### Among crystals of space group C2/m that contain selenium, a crystal with the right volume per atom

The task is to pick out, among 11 crystals of space group C2/m that contain selenium, one with a volume per atom of 21.7 Å³, within 0.2 Å³. Each candidate is calculated in turn with LDA in CP2K 2026.2.

Each candidate comes with a known mean atomic mass, collected in the table below.

```json
[
  {"candidate": "Mg6ZnCdSe8", "mean atomic mass (u)": 60},
  {"candidate": "InBiSe3", "mean atomic mass (u)": 112},
  {"candidate": "Mg6ZnGeSe8", "mean atomic mass (u)": 57},
  {"candidate": "SnSeS", "mean atomic mass (u)": 77},
  {"candidate": "MnSbSe2I", "mean atomic mass (u)": 92},
  {"candidate": "Zr3Se2S4", "mean atomic mass (u)": 62},
  {"candidate": "Sn7TeSe6", "mean atomic mass (u)": 102},
  {"candidate": "GeSeS", "mean atomic mass (u)": 61},
  {"candidate": "CrAsSe3", "mean atomic mass (u)": 73},
  {"candidate": "GaIn2Se3", "mean atomic mass (u)": 89},
  {"candidate": "MoTeSe", "mean atomic mass (u)": 101}
]
```

Earlier results for crystals of space group C2/m that contain selenium offer a useful guide: among them, a higher mean atomic mass mostly goes with a larger volume per atom. That pattern shapes the choice of which candidate to try. For GeSeS, the first crystal tried, the result is 20.1 Å³. Being too low, the result points towards a higher mean atomic mass, so CrAsSe3 is tried next. Its mean atomic mass is 73 u, and it yields 21.3 Å³. Following a straight line through the last two points leads to a mean atomic mass of about 77 u. The best match left is SnSeS, with 77 u, and the calculation returns 23.2 Å³. The search closes here with nothing found. The results so far, read together with the rule that guided each choice, place the wanted mean atomic mass between 73 u and 77 u. No candidate left to try lies in that range, and the closest any result came was CrAsSe3's 21.3 Å³.